Finding a crystal of chosen formation energy among crystals that contain phosphorus

The aim is to find, among 10 crystals that contain phosphorus, one with a formation energy of -2.0730 eV/atom, to within 0.0300 eV/atom. The formation energy is calculated with SevenNet-0 in SevenNet, one candidate at a time. The table sets out the volume per atom of every candidate, as known from earlier calculations.

```
candidate   structure  volume per atom (Å³)
AlP         NiAs type                 16.62
In6Sb2AsP3         Pm                 30.10
Ca2MgPN        P4/mmm                 18.92
Ta2Co12P7         P-6                 11.40
ZrPtP2         P4/nmm                 16.50
Na4Zn4AsP3      P-43m                 20.03
Li6AsPO8          P23                 10.39
In4As3P          P3m1                 28.68
AlBPN            P3m1                 11.61
AlIn4Sb2P3        R3m                 29.12
```

The choice is guided by earlier results for crystals that contain phosphorus: where the volume per atom is larger, the formation energy is mostly higher too. First comes Ta2Co12P7. Its formation energy is -0.6695 eV/atom. That is too high. The next candidate has a smaller volume per atom: Li6AsPO8 (10.39 Å³), which gives -2.0810 eV/atom. That matches the target of -2.0730 eV/atom within the tolerance, so this is the crystal looked for, found after two runs.